Locating a wanted ionisation energy among films that contain lithium

The task is to find which of 16 films that contain lithium has an ionisation energy of 7.09 eV, to within 0.10 eV. Calculations with HSE06@PBE in GPAW give the ionisation energy of one candidate at a time. All calculations start from structures that r2SCAN had already relaxed.

The following table reports the band gap of each candidate as known from earlier calculations.

| candidate | crystal structure | film | band gap (eV) |
|---|---|---|---|
| Li2Se(110) | antifluorite | 12.8 Å | 4.000 |
| Na5LiC6(010) | Imm2 | 12.1 Å | 4.657 |
| Li2SiO3(110) | Cmc2_1 | 14.0 Å | 5.844 |
| CaLiN(010) | Pnma | 7.3 Å | 1.659 |
| Li2HCl(11-20) | R-3m | 8.3 Å | 4.580 |
| LiGaO2(100) | Pna2_1 | 8.1 Å | 3.667 |
| Li4PH(001) | I4_1/a | 6.0 Å | 2.291 |
| LiF(110) | rock salt | 4.3 Å | 7.647 |
| LiBC(11-20) | P6_3/mmc | 6.9 Å | 1.726 |
| Li2GePbS4(100) | I-42m | 16.2 Å | 2.733 |
| CsLiS(11-20) | P6_3/mmc | 8.5 Å | 3.000 |
| LiInSe2(010) | Pna2_1 | 4.2 Å | 3.197 |
| LiInO2(110) | I4_1/amd | 4.6 Å | 2.522 |
| LiC(100) | Immm | 5.4 Å | 4.554 |
| Li2S(11-20) | P6_3/mmc | 7.8 Å | 4.251 |
| Li2GeO3(100) | Cmc2_1 | 14.5 Å | 5.648 |

Earlier results for films that contain lithium show that those with a larger band gap mostly have a higher ionisation energy, and this guides the choice of the next candidate. We begin with LiInO2(110) and obtain 6.23 eV. The value lies below the target, and LiGaO2(100), with a larger band gap of 3.667 eV, comes next. The calculation yields 6.99 eV. This matches the target of 7.09 eV, and the search stops after two runs.